**Finding the biaxial strain in the (0001) plane at which MoTe2 (P6_3/mmc) reaches a set mean nearest-neighbour distance**

Aim: find the biaxial strain in the (0001) plane at which the mean nearest-neighbour distance of MoTe2 (P6_3/mmc) reaches 2.6915 Å, within 0.0010 Å. Calculations with LDA in Quantum ESPRESSO answer this. Runs are possible only at -2, -1, 0, +1 and +2 %.

First run at +1 %. Result: 2.7081 Å. Result so far: too high. From physics, stretching a crystal usually moves its atoms apart. The search therefore continues with 0 %, which gives 2.7021 Å. A linear estimate from the last two runs gives about −1.8 %. The run is made at −2 %, the nearest setting. Result: 2.6916 Å. This lies within the tolerance. The search is complete after three runs.